The question is which of 9 films that contain phosphorus has an ionisation energy of 4.54 eV within 0.04 eV. To answer it, we calculate the ionisation energy with PBE+D3 in VASP, taking the candidates one by one. The geometries entering these calculations come from a prior relaxation with PBEsol. Earlier calculations provide the band gap for each of the candidates, and we collect these values in the table that follows.

| candidate | crystal structure | film | band gap (eV) |
|---|---|---|---|
| In2AsP(11-20) | R3m | 8.5 Å | 1.10 |
| Be5Sn5Sb4P6(110) | – | 10 Å, Sb at the surface | 0.46 |
| Al2B3P5(010) | Cm | 6.8 Å | 0.74 |
| AlBP2(11-20) | R3m | 5.3 Å | 0.63 |
| BeSnP2(110) | – | 10 Å, P at the surface | 0.46 |
| AlGaBP3(010) | Imm2 | 3.6 Å | 1.26 |
| GaP(110) | zinc blende | 3.8 Å | 1.82 |
| Al3As2P(11-20) | P3m1 | 4.0 Å | 2.00 |
| AlGaPN(11-20) | P3m1 | 8.7 Å | 0.84 |

Since earlier results for films that contain phosphorus mostly pair a larger band gap with a higher ionisation energy, we can use the band gap to steer the search among these candidates.

We start with Al2B3P5(010), whose ionisation energy comes out as 5.46 eV. Since the result is too high, Be5Sn5Sb4P6(110) comes next. Its band gap of 0.46 eV is smaller. The calculation gives 4.57 eV. That falls within the tolerance, so the search ends here with this crystal after two runs.